# Finding the biaxial strain in the (0001) plane that sets the birefringence of AlBO3 (R-3c)

We look for the biaxial strain in the (0001) plane at which AlBO3 (R-3c) has a birefringence of -0.110. A deviation of up to 0.003 is accepted. Each run is a PBEsol calculation with Quantum ESPRESSO. Runs are only possible at -3, -1.5, 0, +1.5 and +3 %.

Run 1 is at 0 % and gives -0.081.

The result lies above the target. A second run at -1.5 % should show the direction. It gives -0.068.

A straight line through the last two points hits the target near +3.3 %. Running at +3 %, the closest setting, gives -0.108.

This value is close enough to the target of -0.110. The search took three runs.

All runs from this page are collected here. They appear in the order they were made.

```
strain (%)  birefringence, extraordinary less ordinary index
0                                                     -0.081
-1.5                                                  -0.068
3                                                     -0.108
```